The search covers 12 crystals that contain indium and seeks a shear modulus of 40 GPa, within 2 GPa. Each step is one SevenNet-0 calculation in SevenNet. The volume per atom of each candidate is known from earlier calculations and listed below.

```
candidate,structure,volume per atom (Å³)
InAg5AsO6,P312,13.92
ScAlIn2O6,P-6m2,12.28
In2CS,R3m,20.92
ZnIn4HgO8,F-43m,14.10
Ga2In2AsN3,Fmm2,16.74
Li2InCd,Heusler,18.70
ScGa2InS6,R3,20.34
Lu2GaInO6,P-6m2,13.12
InFeO3,R-3,11.94
GaIn2As3,P3m1,27.71
In2Ag2Se3S,C2,28.10
ScAlInN3,P3m1,11.08
```

In earlier results for crystals that contain indium, volumes per atom and shear moduli mostly move in opposite directions. A larger volume per atom thus suggests a lower shear modulus.

1. For ScAlInN3, the first candidate, the shear modulus is 70 GPa.
2. The value exceeds the target, so the choice moves to a larger volume per atom. Li2InCd (18.70 Å³) gives 9 GPa.
3. The last two results give a linear estimate of about 14.83 Å³ for the volume per atom. Among the rest, ZnIn4HgO8 (14.10 Å³) is nearest. It gives 40 GPa.

This is the crystal sought, and the search stops here after three runs.